One of 9 crystals that contain tin is to be found whose effective electron mass is 0.137 mₑ, to within 0.020 mₑ. SCAN calculations in VASP treat one candidate at a time. Relaxation of the structures was done first, with LDA.

Known band gaps of the candidates, from earlier calculations:

| candidate | band gap (eV) |
|---|---|
| Hf2AgIrSn2 (R3m) | 0.9 |
| TiSnPb2O6 (I4/m) | 2.8 |
| Hf3SnO8 (P3m1) | 4.5 |
| GeSn5N8 (Pm) | 0.7 |
| Ca2TiSnO6 (I4/m) | 3.8 |
| SnO2 (P2_13) | 2.7 |
| Hf2GeSnO8 (Pm) | 3.4 |
| Zr2GeSnO8 (Immm) | 2.5 |
| SrSnO3 (P4/mbm) | 2.6 |

Earlier results for crystals that contain tin show that those with a larger band gap mostly have a larger effective electron mass. This guides the choice. The first candidate is Hf2GeSnO8. Its effective electron mass comes out as 0.469 mₑ. To lower the result, the next crystal has a smaller band gap: Zr2GeSnO8, 2.5 eV, giving 0.401 mₑ. The value exceeds the target, so the choice moves to a smaller band gap. Hf2AgIrSn2 (0.9 eV) gives 0.451 mₑ. Here the rule of thumb fails: Hf2AgIrSn2 moved the result away from the target. Band gap is not the whole story. The search goes on. Since the value is too high, the next candidate has a smaller band gap: GeSn5N8, with 0.7 eV. Result: 0.141 mₑ. With this result the target 0.137 mₑ is met, and this crystal is the answer.